# Search for a given minimum direct gap among sheets that contain bromine

This entry seeks, among 11 sheets that contain bromine, one with a minimum direct gap of 2.566 eV, within 0.060 eV. The minimum direct gap is calculated for one candidate at a time with rVV10 in the unnamed plane-wave code. Below, the mean nearest-neighbour distance of each candidate is given as found in earlier calculations.

| candidate | form | mean nearest-neighbour distance (Å) |
|---|---|---|
| PbBr2 | 2 layers | 3.082 |
| Ge2BrN | single layer | 2.200 |
| InBiI2Br4 | single layer | 2.832 |
| Ga2Bi2As3Br3 | single layer | 2.586 |
| In2Bi2As3Br3 | single layer | 2.765 |
| GeSnI2Br2 | 2 layers | 2.974 |
| GePbI2Br2 | 2 layers | 2.987 |
| NbBr2O | single layer | 2.259 |
| Al2Bi2As3Br3 | single layer | 2.534 |
| MoTe4Br | single layer | 2.818 |
| BiBrO | 3 layers | 2.652 |

Within sheets that contain bromine, earlier results link a larger mean nearest-neighbour distance to a larger minimum direct gap in most cases, which guides the choice of candidates.

The search opens with BiBrO, whose minimum direct gap comes out as 2.298 eV.

Since the result falls short of the target, In2Bi2As3Br3 follows, its mean nearest-neighbour distance being larger at 2.765 Å. The result is 0.611 eV.

Contrary to the rule of thumb, In2Bi2As3Br3 lands further from the target. Other factors besides mean nearest-neighbour distance play a part. With the result too low, PbBr2 is chosen for its larger mean nearest-neighbour distance of 3.082 Å. It returns 2.562 eV.

This is the crystal the search was looking for, found after three runs.